## Minimum direct gap across films with (100) faces that contain sulfur: locating a target value

The question is which of 9 films with (100) faces that contain sulfur has a minimum direct gap of 2.0 eV, within 0.2 eV. The minimum direct gap is calculated with LDA in CP2K, one candidate at a time.

The table below lists the mean nearest-neighbour distance of every candidate, taken from earlier calculations.

```
candidate        crystal structure                   film  mean nearest-neighbour distance (Å)
Bi2SO2(100)                 I4/mmm                  3.8 Å                               2.2521
SnPb2S3(100)                  Immm                  8.3 Å                               2.6376
CaSO4(100)                    Cmcm                  7.0 Å                               1.6210
HgSO4(100)                  Pmn2_1                 16.4 Å                               1.6107
GaInSeS(100)                Pmn2_1                  3.9 Å                               2.4483
Sc2GeS4(100)                 I-4m2                  5.2 Å                               2.4057
ZnCd4Se2S3(100)               Imm2                  4.1 Å                               2.3879
Si3S2O4(100)                     –  8 Å, S at the surface                               1.7151
Sn2SeS(100)                 Pmn2_1                  6.2 Å                               2.5213
```

Among films with (100) faces that contain sulfur, a larger mean nearest-neighbour distance mostly goes with a smaller minimum direct gap, according to earlier results. The search uses this trend to pick the next candidate.

SnPb2S3(100) comes first and gives 1.0 eV.

With the result below the target, the search moves to a smaller mean nearest-neighbour distance and takes ZnCd4Se2S3(100) (2.3879 Å), which gives 2.1 eV.

This crystal meets the target of 2.0 eV, so the search ends after two runs.